**Which biaxial strain in the (001) plane gives the wanted density for Ge4SnSe5 (Cm)**

Target: a density of 5.992 g/cm³ for Ge4SnSe5 (Cm), within 0.007 g/cm³. I vary the biaxial strain in the (001) plane and calculate with LDA, using CP2K 2026.2. My choice is limited to -3, -2, -1 and 0 %.

At −2 % the result is 6.038 g/cm³. Current result: too high. Because stretching a crystal usually lowers its density, the next setting is −1 %. It gives 5.990 g/cm³. This is close enough to 5.992 g/cm³. The search ends after two runs. If interpolated between runs, 5.992 g/cm³ falls at about −1.04 %.